The hunt for a set maximum zone-centre phonon frequency without LO shift among crystals of three elements

Among 13 crystals of three elements, the aim is one with a maximum zone-centre phonon frequency without LO shift of 834.5 cm⁻¹, give or take 30.0 cm⁻¹. The maximum zone-centre phonon frequency without LO shift is calculated with SevenNet-l3i5 in SevenNet for one candidate after another. For every candidate, the volume per atom is known from previous calculations:

```
candidate              volume per atom (Å³)
Sc2CdTe4 (I-4)                       37.722
SiGeO4 (Cmmm)                         8.785
SrCaH4 (Pmn2_1)                      13.417
TiW3Si5 (Cm)                         14.110
CoPtW2 (Pmm2)                        14.575
SiGe3Sn2 (Cm)                        26.527
Al3Co2Ag2 (Cm)                       15.111
Si3Pb4C (P3m1)                       28.668
Rb4MoS4 (P-43m)                      34.987
GaBiO3 (P6_3/mmc)                    13.865
ZnGe2O5 (Cmcm)                       11.194
AlCoRu (half-Heusler)                15.452
Ni2AuSn (Heusler)                    14.862
```

Earlier results for crystals of three elements show that those with a larger volume per atom mostly have a lower maximum zone-centre phonon frequency without LO shift, which helps guide the choice. The first candidate is AlCoRu, and its maximum zone-centre phonon frequency without LO shift comes out as 342.3 cm⁻¹. Below the target, then. Next in line is SiGeO4, chosen for its smaller volume per atom of 8.785 Å³, and it gives 851.2 cm⁻¹. That matches the target of 834.5 cm⁻¹, so this crystal is the one sought.